# Finding a target band gap among sheets that contain lead

This part of the data set asks which of 9 sheets that contain lead has a band gap of 1.19 eV, within 0.07 eV. The band gap is calculated for one candidate at a time with vdW-DF-cx in SIESTA. Listed below is the mean nearest-neighbour distance for each candidate, known from calculations carried out earlier.

```
candidate  mean nearest-neighbour distance (Å)
PbBr2                                    3.052
GePb3Se4                                 2.762
PbIF                                     2.829
PbI2                                     3.242
Sn3PbO4                                  2.241
PbIBr                                    3.121
CdPb2Br6                                 2.862
Ge3PbSe4                                 2.619
Ge3Pb5Se8                                2.719
```

Within sheets that contain lead, previous results show a link between the two properties: a larger mean nearest-neighbour distance mostly means a larger band gap. The next candidate is chosen with this in mind.

First, PbI2 is calculated. Its band gap is 2.71 eV. That is above the target. The next candidate therefore has a smaller mean nearest-neighbour distance: Ge3PbSe4, at 2.619 Å, which gives 1.24 eV. The search stops here, since this crystal is the one that was looked for.